Finding the strain along [0001] under uniaxial stress that gives Cd3SeS2 (P3m1) a chosen minimum direct gap

Task: find the strain along [0001] under uniaxial stress at which Cd3SeS2 (P3m1) has a minimum direct gap of 0.70 eV, give or take 0.01 eV. Each run uses PBE in PySCF 2.15.1. The geometries come from an earlier relaxation with PBEsol. Only a fixed set of settings is allowed: -1, 0, +1 and +2 %.

The first run is at 0 %. It gives 0.66 eV. The result lies below the target, and one run gives no direction. So we also run at +1 %, which gives 0.62 eV. A linear estimate from the last two points puts the target near -1.0 %. We run at -1 %, the closest setting on offer, and get 0.70 eV. That is close enough to 0.70 eV. The search stops after three runs.